# Selection of crystals of space group P-4m2 by band gap

The search seeks, among 9 crystals of space group P-4m2, one with a band gap of 0.928 eV to within 0.100 eV, calculating each candidate in turn with HSE06 in VASP. All structures are those obtained by prior relaxation with PBEsol. For each candidate the mean atomic mass is known beforehand:

\begin{tabular}{lr}
\hline
candidate & mean atomic mass (u) \\
\hline
MgMn3Te4 & 87 \\
LiIn3Sb2Te2 & 106 \\
SiGeSn2 & 85 \\
Pb2NCl & 116 \\
Lu2TaNbSi4O16 & 41 \\
La2O3 & 65 \\
MgMn3S4 & 40 \\
Zr3GeO8 & 40 \\
MgMn3Se4 & 63 \\
\hline
\end{tabular}

For crystals of space group P-4m2, earlier results indicate that the band gap mostly falls as the mean atomic mass rises: a higher mean atomic mass usually means a smaller band gap. This informs the selection.

The first calculation, of Pb2NCl, yields 0.000 eV.

Since the value is too low, LiIn3Sb2Te2 follows, with its lower mean atomic mass of 106 u. The result is 0.964 eV.

This crystal meets the criterion, and the search concludes after two runs.